The search covers 14 crystals that contain caesium, with a mean nearest-neighbour distance of 3.897 Å, within 0.060 Å, as the aim. One candidate at a time is calculated with PBEsol in VASP.

Each candidate's mean atomic mass, known beforehand, is given below.

```
candidate,mean atomic mass (u)
CsLaGe2O6 (P4/mmm),51.31
CsLaTiNbO6 (F-43m),50.86
CsBe4P3 (P4/mmm),32.74
Cs2AgAuCl6 (I4/mmm),78.34
Cs3KAg4F12 (P422),54.86
CsAlC2O6 (R-3),27.99
CsI (CsCl type),129.91
Cs2RbKS6 (Cm),58.27
CsKCa2P2 (Pmmm),52.35
CsZr2As2 (I4/mmm),93.04
Cs2CuBiBr6 (P4/mmm),101.78
Cs4TaGaCl12 (R-3m),67.10
CsRbMg2F6 (P4/mmm),38.10
CsKSe (half-Heusler),83.66
```

In crystals that contain caesium, as earlier results show, the mean nearest-neighbour distance mostly rises with the mean atomic mass, being larger where the mean atomic mass is higher, and the choice follows this.

The first candidate is CsLaGe2O6, with a mean nearest-neighbour distance of 2.095 Å. Since the result is too low, CsI is taken next, with its higher mean atomic mass of 129.91 u. It gives 3.908 Å. This is the crystal in question, and no further candidates need be examined.